The question is at which biaxial strain in the (0001) plane the strain normal to the plane of TaW3Mo2N6 (P3m1) reaches 1.1 %, within 0.1 %. We answer it with r2SCAN calculations in VASP. Each run must use one of the settings -1.6, -0.8, +0.8 and +1.6 %. Other settings are not available.

Run 1 is made at +1.6 %. Result: -1.1 %. Known from physics: a crystal that is stretched in a plane usually gets thinner across it. With the current value too low, the search moves to +0.8 % and obtains -0.5 %.

From a linear estimate through the two most recent runs, the target should lie at about -1.33 %. The next run is at -1.6 %, the nearest available setting, and gives 1.1 %. This lies within the tolerance around the target of 1.1 %, so the search ends after three runs.